At what number of layers does the minimum direct gap of GeO (P4/nmm) reach 1.33 eV, within 0.05 eV? We answer this with LDA calculations in PySCF 2.15.1. The geometry of each crystal was relaxed earlier, using r2SCAN+rVV10. Pick from 1, 2, 3 and 5 layers. Those are the only settings we can run.

The first run, at 3 layers, gives 1.20 eV. That is too low. One run does not tell us which way to go, so we try a second setting, 5 layers. It gives 1.14 eV. Wrong direction. We go to the other side, to 2 layers, and get 1.35 eV. That is within the tolerance, so the search stops here.